Exercise: at which shear strain between [0001] and [1-100] does the Fermi velocity of Zn (hcp) reach 13.44 ×10⁵ m/s, within 0.04 ×10⁵ m/s? Calculations with WC in FLEUR answer this. Before these calculations, the crystal structures were relaxed with PBE. The search is restricted to 0, +2.25, +4.5 and +6.75 %, since no other settings can be run.

We begin at 0 % and obtain 13.83 ×10⁵ m/s. Since the first run sat at the end of the range and came out too high, the search can move in one direction only. Step: +2.25 %, giving 13.42 ×10⁵ m/s. This lies within the tolerance, so the search ends after two runs. To hit 13.44 ×10⁵ m/s exactly, interpolation between the runs suggests about +2.14 %.